## Which of the crystals of space group F-43m that contain silver reaches the target mean nearest-neighbour distance

The study searches 13 crystals of space group F-43m that contain silver for one with a mean nearest-neighbour distance of 2.60 Å, within 0.02 Å. We compute the mean nearest-neighbour distance for one candidate after another, using PET-OMat-S in UPET 0.3.1. The table lists the mean atomic mass of each candidate, which is already known.

```
candidate	mean atomic mass (u)
GdAgHgPt	165
AlNiAg2	75
CsAgMoS4	66
ZnAg2Ge	88
Cu2AgSn	88
AlFeNiAg	62
MgZrTlAg	107
AgAu2Pd	152
Ag2AuBi	155
FeCoAgPb	107
LiAlAgAu	85
ErNi4Ag	85
Cu2AgBi	111
```

Earlier results for crystals of space group F-43m that contain silver show that those with a higher mean atomic mass mostly have a larger mean nearest-neighbour distance. This guides the choice of candidates. Cu2AgBi comes first and gives 2.87 Å. Too high. The next candidate, AlFeNiAg, has a lower mean atomic mass (62 u) and yields 2.61 Å. With this result the search finds its crystal and stops after two runs.